We looked for a band gap of 4.499 eV, within 0.100 eV, among 11 crystals that contain aluminium. One candidate at a time was calculated with PBE0 in VASP 6.6.1.

The following table lists the mean atomic mass, which is known for every candidate.

| candidate | structure | mean atomic mass (u) |
|---|---|---|
| AlCd2AuTe4 | I-42m | 120 |
| Mg2AlAgSe4 | I-42m | 62 |
| AlCd2AgTe4 | I-42m | 109 |
| AlAu2BSe4 | I-4 | 93 |
| AlSiCN | P3m1 | 20 |
| AlCd2CuTe4 | I-42m | 103 |
| LiAlCd2Te4 | I-42m | 96 |
| AlCuTe2 | I-42d | 86 |
| LiMg2AlSe4 | I-42m | 50 |
| Al2CuAgTe4 | I-4 | 92 |
| Na2AlBSe4 | I-4 | 50 |

The search is guided by a trend seen in earlier results for crystals that contain aluminium. In these, a higher mean atomic mass is mostly accompanied by a smaller band gap.

We started with AlSiCN, which gave 5.154 eV. The last result exceeded the target. We therefore moved to a higher mean atomic mass and calculated LiMg2AlSe4 (50 u), obtaining 4.511 eV. It is therefore the crystal that was looked for. The search required two runs.